Search over biaxial strain in the (001) plane for a prescribed mean nearest-neighbour distance in Ba2CdSnH8 (P4mm)

Target: a mean nearest-neighbour distance of 2.195 Å (tolerance 0.001 Å) for Ba2CdSnH8 (P4mm), adjusted through the biaxial strain in the (001) plane. Method: PBE+D3(BJ), VASP. The computed settings are restricted to -3, -2, -1 and 0 %.

A first run was made at −2 %. It gives 2.190 Å.

The value obtained so far is too low, and stretching a crystal usually moves its atoms apart. The search therefore moved to 0 %, where the result is 2.199 Å.

A linear estimate based on the last two runs gives about −0.9 %. Of the available settings, −1 % is closest. It yields 2.194 Å.

This value lies within the tolerance of the target, and the search stops here.